For Lu (hcp), the c-axis product of resistivity and mean free path should come to 5.689 ×10⁻¹⁶ Ω m², within 0.020 ×10⁻¹⁶ Ω m². Calculations with PBEsol in GPAW determine the pressure needed. Calculations are available only at the following settings: 0, 2, 4 and 8 GPa.

The first run, at 8 GPa, gives 5.324 ×10⁻¹⁶ Ω m². The opening run took the outermost setting and fell short of the target. This leaves a single direction open. Moving to 4 GPa gives 5.545 ×10⁻¹⁶ Ω m². Drawing a straight line through the last two results puts the target near 1.4 GPa. At the nearest setting, 2 GPa, the result is 5.688 ×10⁻¹⁶ Ω m². That falls within the tolerance, which ends the search. It took three runs in total.

All runs from this section are collected in the following table in the order they were carried out.

```
pressure (GPa)  c-axis product of resistivity and mean free path (×10⁻¹⁶ Ω m²)
8                                                                        5.324
4                                                                        5.545
2                                                                        5.688
```